# Screening crystals of two elements for a target mean nearest-neighbour distance

Target: a mean nearest-neighbour distance of 1.80 Å, within 0.05 Å, among 13 crystals of two elements. Each candidate is calculated in turn with PBE+D3 in CP2K. Already available for all candidates is the mean atomic mass, shown below.

| candidate | structure | mean atomic mass (u) |
|---|---|---|
| RbC8 | P6/mmm | 20 |
| CaSi6 | Cmcm | 30 |
| CaZn2 | Imma | 57 |
| Au2Bi | P6_3/mmc | 201 |
| GaN | zinc blende | 42 |
| GeO2 | P4_12_12 | 35 |
| Al5In | P2/m | 42 |
| Sn2Pb | P2 | 148 |
| SrCd | CsCl type | 100 |
| SrO | zinc blende | 52 |
| AlCd | R-3m | 70 |
| NaS | P6_3/mmc | 28 |
| SnO2 | R32 | 50 |

Guided by earlier results for crystals of two elements, where a higher mean atomic mass mostly came with a larger mean nearest-neighbour distance, the search picks candidates accordingly. First up is SnO2, at 1.96 Å. That is too high, so a crystal with a lower mean atomic mass is next: GeO2, with a mean atomic mass of 35 u. It gives 1.77 Å. That matches the target of 1.80 Å, and the search ends after two runs.